Calculations with MACE-MPA-0+D3(BJ) in MACE are run on 11 crystals that contain bismuth, one after the other, until one has a Young's modulus of 40.1 GPa within 1.0 GPa. The table below lists the formation energy of each candidate from earlier calculations.

| candidate | structure | formation energy (eV/atom) |
|---|---|---|
| Bi3AsSe6 | Cm | −0.358 |
| YBiSbBrO4 | I4/mmm | −2.276 |
| Bi3Sb5 | R3m | −0.002 |
| BiSbI6 | P312 | −0.767 |
| AlInBi2 | F-43m | 0.139 |
| ZrPbBi2O6 | R3 | −1.981 |
| GeSnBi4Se8 | Cm | −0.409 |
| Bi2Sb2Te5Se | R3m | −0.234 |
| Cd2Bi2BrClO4 | Pm | −1.389 |
| Bi2Te2Se | R3m | −0.303 |
| Bi4P2Se3 | P-3m1 | −0.194 |

For crystals that contain bismuth, a higher formation energy mostly goes with a lower Young's modulus. The choice of candidate follows this.

First candidate: Cd2Bi2BrClO4. Result: 52.3 GPa. The result exceeds the target. We move to GeSnBi4Se8, with a higher formation energy of −0.409 eV/atom, and get 40.4 GPa. This crystal matches the target. No further candidates are needed.